**Matching a required bulk modulus within a set of crystals that contain mercury**

Calculations with MACE-MPA-0 in MACE 0.3.16 were run on one candidate at a time to find which of 15 crystals that contain mercury had a bulk modulus of 86 GPa, within 4 GPa. Values of volume per atom for each candidate, taken from earlier calculations, were as follows.

```
candidate            structure  volume per atom (Å³)
Zn3HgSeS3                 P3m1                22.671
Mg5HgO6                   Cmmm                10.708
Cd3HgSeS3                 P3m1                27.460
MgCd3HgTe5                Imm2                36.465
Li4HgRh2Pb                 R3m                16.301
MgAl4HgO8                F-43m                10.568
MgZn2HgSe4                Pmm2                26.247
Mg5HgTe3Se2S                Cm                30.457
HgSnPb2Te4                P2/m                33.028
MnCuHg2                 P4/mmm                17.660
Ta2CuHgO6                  R32                12.340
HgF2                  fluorite                15.195
Cd4HgSe2S3                 R3m                28.000
CdHgSeS                   Pmm2                28.643
NiHgF3        cubic perovskite                13.495
```

Among crystals that contain mercury, a larger volume per atom had mostly gone with a lower bulk modulus in earlier results, and the choice was guided by this. The first candidate was Zn3HgSeS3, with a bulk modulus of 60 GPa. The value was too low. The search moved to a smaller volume per atom with MnCuHg2 (17.660 Å³), which gave 83 GPa. The tolerance was met with this crystal, and the search ended.